Our goal is a crystal with a bulk modulus of 62.6 GPa, within 5.0 GPa, chosen from 10 crystals that contain aluminium. The calculations use PET-OMat-S in UPET 0.3.1, and we run them for one candidate at a time. For each candidate, the formation energy is already known from earlier calculations. The table that follows lists them.

\begin{tabular}{lr}
\hline
candidate & formation energy (eV/atom) \\
\hline
AlGa8InSb10 (Pm) & -0.13 \\
Al2InSbP2 (I-4m2) & -0.30 \\
TiTaAlMo (F-43m) & -0.22 \\
Sc4AlN5 (C2/m) & -1.77 \\
Ti2AlPd2P (R3m) & -0.60 \\
ScAl2In2N5 (R3m) & -0.79 \\
AlGa3InSb5 (Pm) & -0.12 \\
Zn2Al8NiCu (P422) & -0.13 \\
Al5GaAs3P3 (P3m1) & -0.52 \\
Al3GaSb3P (R3m) & -0.21 \\
\hline
\end{tabular}

Let us use what is already known about crystals that contain aluminium. For these crystals, earlier results show that a higher formation energy mostly comes with a lower bulk modulus, and this helps us decide which candidate to try.

First we take Sc4AlN5, for which the bulk modulus is 199.2 GPa. Since the value exceeds the target, the next candidate should have a higher formation energy. The calculation for Al5GaAs3P3, whose formation energy is -0.52 eV/atom, gives 72.5 GPa. If we draw a straight line through the last two results, it reaches the target at a formation energy of roughly -0.42 eV/atom. The closest remaining candidate is Al2InSbP2 (-0.30 eV/atom), which gives 60.8 GPa. This falls within the tolerance, so the search is complete after three runs, and this crystal is our answer.